## Finding the thickness of a film with (11-20) faces that gives ZnGeN2 (R3m) the wanted minimum direct gap

We look for the thickness of a film with (11-20) faces that gives ZnGeN2 (R3m) a minimum direct gap of 0.389 eV, within 0.020 eV. Each run is a PBE calculation in VASP. Only the settings 4.8, 6.4, 8.1 and 9.7 Å can be used for the runs.

The first run is at 9.7 Å. It gives 0.281 eV.
The first setting was at the edge of the range. Its result is too low. The remaining settings all lie on one side of it. Next comes 8.1 Å, which gives 0.394 eV.
This is close enough to 0.389 eV. We stop after two runs.